We look for the biaxial strain in the (001) plane that brings the strain normal to the plane of W (bcc) to 1.24 %, with a tolerance of 0.20 %, using spline MEAM calculations in LAMMPS. Calculations are possible at -3, -1.5, +1.5 and +3 %, but not at any setting in between.

A first run at −3 % yields 2.54 %. Our value is too high. It is known that a crystal that is stretched in a plane usually gets thinner across it, so the search continues with −1.5 %. This gives 1.21 %. This result is close enough to the target, so no further runs are needed.